# The pressure at which AlGa2AsP2 (P3m1) reaches a target lattice parameter a

For AlGa2AsP2 (P3m1), we search for the pressure that gives a lattice parameter a of 3.8413 Å, within 0.0040 Å, using SCAN as implemented in GPAW. We compute this quantity only at 0, 2, 4 and 6 GPa.

The first run, at 2 GPa, gives 3.8898 Å. With the current value too high, we turn to 6 GPa, because pressure usually shortens the lattice parameters. This run yields 3.8395 Å. With this value inside the tolerance around the target of 3.8413 Å, the search concludes.